The strain along [1-100] under uniaxial stress at which CuBi (NiAs type) attains a given Fermi velocity

Calculations with PBEsol in VASP 6.6.1 serve to find the strain along [1-100] under uniaxial stress at which the Fermi velocity of CuBi (NiAs type) equals 8.776 ×10⁵ m/s within 0.020 ×10⁵ m/s. No settings other than 0, +1.2, +2.4 and +3.6 % were accessible to the calculations.

At 0 %, the first run yields 8.931 ×10⁵ m/s. The first run, at the extreme end of the available settings, gives a value above the target, so only the settings on one side remain. The next is +2.4 %, which gives 8.726 ×10⁵ m/s. Since the target falls between the results at 0 % and +2.4 %, the next run is at +1.2 %, which gives 8.848 ×10⁵ m/s. Neither +1.2 % nor +2.4 %, adjacent among the available settings, gives a result within the tolerance, although the target of 8.776 ×10⁵ m/s lies between them. The better of the two is +2.4 %, with 8.726 ×10⁵ m/s. A straight line through both results meets the target at roughly +1.9 %.